# Screening crystals of 5 elements for a target Debye temperature

The Debye temperature is to be calculated, candidate by candidate, for 16 crystals of 5 elements until one matches 280.45 K within 10.00 K. All runs use PET-OMAD-S in UPET. For each candidate, the mean nearest-neighbour distance is known from earlier calculations and is listed below.

```
candidate	structure	mean nearest-neighbour distance (Å)
Ge2SnPbBi4Te10	P1	2.9512
ZnCd2HgSe2S2	P3m1	2.4786
Ga4Cu2P2SeS3	C2	2.3052
AlGaInB5N8	Pm	1.6271
In2B2SbAs2P	C2	2.1955
Zn5CdTe2Se3S	Cm	2.4523
Al3GaSbAs2P	Pm	2.4390
ZnHgSnSe2S2	C2	2.4104
Sr4Hf4Pb4BiAs	P1	2.8956
Zn4Cd6TeSe3S6	P1	2.4364
MgZn2CdSeS3	Cm	2.3881
Zr2WMoSi4Ge4	Pmc2_1	2.7185
MgZnSi2Sb2As2	C2	2.4756
Li2In4Bi2Se3S	C2	2.5789
Mg2ZnCdHg2Te6	Pmn2_1	2.7451
TiRuMo2CN	Imm2	2.0317
```

Earlier results for crystals of 5 elements show that a larger mean nearest-neighbour distance mostly goes with a lower Debye temperature, which guides the choice of candidates. The search begins with Ga4Cu2P2SeS3. Its calculated Debye temperature is 346.10 K. This is too high, so a crystal with a larger mean nearest-neighbour distance follows: Zn4Cd6TeSe3S6, with 2.4364 Å. It gives 232.44 K. Linear estimation gives a mean nearest-neighbour distance of about 2.3810 Å for the target. Among the candidates left, MgZn2CdSeS3 lies nearest at 2.3881 Å, and its result is 278.38 K. No further candidates need to be examined, since this crystal meets the tolerance.